We wish to identify which of 8 sheets that contain lead comes within 0.1 eV of an ionisation energy of 7.6 eV. Each candidate is calculated separately in VASP 6.6.1 with r2SCAN. All structures had been relaxed beforehand, using rev-vdW-DF2.

Before we begin, it is helpful to see the band gap of each candidate. The values in the table come from earlier calculations.

| candidate | form | band gap (eV) |
|---|---|---|
| PbBr2 | turned 180°, Br over Pb | 3.146 |
| PbSb2Te4 | single layer | 1.026 |
| Pb3SO6 | single layer | 3.151 |
| PbO | single layer | 3.118 |
| PbCl2 | parallel, Cl over Pb | 3.483 |
| PbSe | 3 layers | 1.330 |
| SnPbO2 | single layer | 2.966 |
| PbSeO3 | single layer | 4.182 |

To choose among the candidates, we can draw on earlier results for sheets that contain lead. In these, crystals with a larger band gap mostly have a higher ionisation energy.

For the first run we choose SnPbO2, and obtain 4.9 eV. The result lies below the target. We therefore turn to PbCl2, which has a larger band gap of 3.483 eV, and obtain 7.6 eV. Its value matches the target of 7.6 eV within the tolerance, so this crystal is the one we sought.